Searching crystals of space group I4/mmm for a given elastic constant C12

The question is which of 15 crystals of space group I4/mmm has an elastic constant C12 of 192 GPa, within 9 GPa. The elastic constant C12 is calculated for one candidate at a time with SevenNet-l3i5 in SevenNet.

Earlier calculations give the volume per atom for every candidate, listed below.

| candidate | volume per atom (Å³) |
|---|---|
| Ba2Sr2P2O | 28.79 |
| Fe2Ni | 11.57 |
| Ta3NbIr4 | 16.18 |
| NbPt8 | 15.94 |
| Ag8Sn | 18.71 |
| Fe2CoNi | 10.90 |
| Zr3C2N | 12.91 |
| Sr2AgO4 | 15.16 |
| TiTa2V2C5 | 10.30 |
| Sc2InN3 | 12.03 |
| Na2PbO2 | 16.32 |
| Ag2BC2 | 12.76 |
| CoNi4Si10 | 13.21 |
| Sr2SiO4 | 12.36 |
| Cs2AuF4 | 22.35 |

Earlier results for crystals of space group I4/mmm suggest that a larger volume per atom usually goes with a lower elastic constant C12, and we use that to guide the choice.

The first candidate, CoNi4Si10, gives 134 GPa. Too low, so the next choice is TiTa2V2C5, whose volume per atom is smaller at 10.30 Å³. The result is 262 GPa. The linear estimate from the last two results is a volume per atom of roughly 11.89 Å³. Sc2InN3, with 12.03 Å³, is the closest of those left, and its result is 105 GPa. Drawing a straight line through the last two points, the target corresponds to a volume per atom near 11.07 Å³. The nearest remaining crystal is Fe2CoNi (10.90 Å³), which gives 188 GPa. This crystal matches the target within tolerance, which ends the search.